Target: a lattice parameter c of 4.387 Å ± 0.002 Å for Rh (hcp). Parameter varied: pressure. Method: PET-OMat-S, UPET. No setting other than 0, 1.5, 3, 4.5 and 6 GPa can be used in the runs.

Run 1, at 3 GPa, gives 4.376 Å.

At this stage the result is too low, and pressure usually shortens the lattice parameters. Setting 1.5 GPa is therefore run next. It gives 4.382 Å.

Drawing a straight line through the two latest results puts the target near 0.2 GPa, so the next run is at 0 GPa. It gives 4.390 Å.

No setting meets the tolerance. The target of 4.387 Å lies between the results for the neighbouring settings 0 GPa and 1.5 GPa, but neither result is close enough. The nearer is 0 GPa, with 4.390 Å. A straight line between the two results reaches the target at about 0.6 GPa.